Which of 11 crystals that contain antimony has a lattice thermal conductivity at 300 K of 17.1 W/(m K), within 0.6 W/(m K)? We calculate the lattice thermal conductivity at 300 K candidate by candidate with PBEsol in the unnamed code.

We start from the mean atomic mass, which is known for all candidates:

| candidate | structure | mean atomic mass (u) |
|---|---|---|
| Al2In3Sb5 | R3m | 100.72 |
| In2SbAs | Pmn2_1 | 106.58 |
| AlGa2In2Sb5 | I-4m2 | 100.49 |
| Al5Sb3P2 | R3m | 56.21 |
| Ga4In3Sb7 | R3m | 105.41 |
| AlGa3InSb5 | R3m | 95.98 |
| Ga5In3Sb8 | I-4m2 | 104.20 |
| Ga4SbAsP2 | I-42m | 67.19 |
| Al6SbAs4P | P3m1 | 51.19 |
| AlIn2Sb3 | P3m1 | 103.65 |
| GaIn2Sb3 | I-4m2 | 110.77 |

Among crystals that contain antimony, a higher mean atomic mass has mostly gone together with a lower lattice thermal conductivity at 300 K in earlier results, and the search makes use of this.

1. The first candidate is In2SbAs, and its lattice thermal conductivity at 300 K comes out as 9.2 W/(m K).
2. This is too low, so we take a crystal with a lower mean atomic mass next: Ga4SbAsP2, whose mean atomic mass is 67.19 u. It gives 24.4 W/(m K).
3. This is too high, so we take a crystal with a higher mean atomic mass next: AlGa3InSb5, whose mean atomic mass is 95.98 u. It gives 11.8 W/(m K).

We end the search after three runs with no crystal found. Applied to the values obtained, the rule that guides the search requires a mean atomic mass between 67.19 u and 95.98 u. All untried candidates lie outside this window. The closest value is AlGa3InSb5's, 11.8 W/(m K).